This section searches 10 films with (001) faces for a band gap of 0.591 eV, with a tolerance of 0.060 eV. The calculations use r2SCAN in the unnamed plane-wave code and proceed candidate by candidate. The table below lists the mean nearest-neighbour distance of each candidate, as known from earlier calculations.

| candidate | crystal structure | film | mean nearest-neighbour distance (Å) |
|---|---|---|---|
| LaAs2(001) | P2_1/c | 10.2 Å | 2.67 |
| CuWO4(001) | P2/c | 5.0 Å | 1.79 |
| ZrAlCu(001) | – | 11 Å, Al at the surface | 2.67 |
| In2MoO6(001) | P4_2/mnm | 19.3 Å | 1.96 |
| ThGeO4(001) | I4_1/a | 11.5 Å | 1.86 |
| Si2C(001) | Fd-3m | 10.1 Å | 1.98 |
| Cu2AgSn(001) | Cmcm | 8.8 Å | 2.68 |
| RuP4(001) | P-1 | 18.6 Å | 2.21 |
| LuS(001) | – | 11 Å, Lu at the surface | 2.66 |
| NiPtSiGe(001) | P2_1 | 14.1 Å | 2.34 |

Among films with (001) faces, a larger mean nearest-neighbour distance has in earlier results mostly gone together with a smaller band gap. The search draws on this tendency.

A first calculation for LuS(001) gives a band gap of 0.000 eV.

Since the value is too low, the next candidate should have a smaller mean nearest-neighbour distance. For NiPtSiGe(001) (2.34 Å), the result is 0.000 eV.

The result falls short of the target. We therefore turn to RuP4(001), whose mean nearest-neighbour distance of 2.21 Å is smaller. Its value is 0.611 eV.

The tolerance is satisfied. The search ends with this crystal.